The goal is an electron affinity of 1.37 eV, within 0.06 eV, among 11 films with (010) faces. We calculate candidates one by one with PBEsol in GPAW 26.7.0. All structures come from a prior relaxation with r2SCAN.

Previous calculations supply the band gap for all candidates. We list them here.

```
candidate,crystal structure,film,band gap (eV)
Al2Ga2AsP3(010),Cm,5.9 Å,0.4
AlIn2Sb3(010),Imm2,20.3 Å,0.6
AlIn2As3(010),Imm2,18.9 Å,0.7
Cd4TeSeS2(010),Cm,4.3 Å,2.4
SiGe(010),Ama2,"11.1 Å, H-capped",1.0
CaH2(010),Pnma,8.8 Å,3.1
B4PN3(010),Cm,6.8 Å,1.1
PbSnS2(010),Amm2,8.2 Å,1.1
TiSiO4(010),Cmmm,9.4 Å,0.5
Al2InBi2As(010),Cm,8.9 Å,0.8
Ta2O5(010),Cmmm,13.1 Å,0.7
```

The choice of candidates follows earlier results for films with (010) faces, in which those with a larger band gap mostly show a smaller electron affinity.

Our first calculation, for SiGe(010), yields 3.72 eV.

The result is too high. Next comes Cd4TeSeS2(010), whose band gap is larger at 2.4 eV, and it yields 3.48 eV.

We need a lower result, so we take CaH2(010), with a larger band gap of 3.1 eV. The calculation gives 1.33 eV.

The search therefore ends with this crystal as the one we are looking for.